The task is to pick from 10 crystals that contain aluminium the one whose minimum direct gap is 1.9 eV, to within 0.1 eV. Each candidate in turn is calculated with PBE0@PBE, using GPAW. All crystal structures had been relaxed with PBEsol before these calculations.

The table gives the known mean atomic mass of each candidate.

```
candidate,structure,mean atomic mass (u)
AlGaB2N4,P3m1,21.8
AlGa5P6,P3m1,46.8
Al3In2As5,C2,68.5
SrZrAl2O6,I-42m,32.9
AlGa2N3,Immm,34.7
Al5InN6,C2/m,27.8
Al3In2BN6,Cm,33.8
Al2Ga5InN8,I-4m2,39.3
AlGaIn2As3P,Cm,72.8
AlGa4InAs6,Cm,72.5
```

Earlier results on crystals that contain aluminium show mean atomic mass and minimum direct gap moving in opposite directions in most cases. So a higher mean atomic mass points to a smaller minimum direct gap.

1. We start with AlGa5P6, which gives 2.9 eV.
2. Since the value is too high, the next candidate has a higher mean atomic mass. That is Al3In2As5, with 68.5 u. Its result is 2.4 eV.
3. We need to come down, so we choose AlGaIn2As3P, whose mean atomic mass is higher, at 72.8 u. This gives 1.9 eV.

This crystal fits. No further candidate is needed.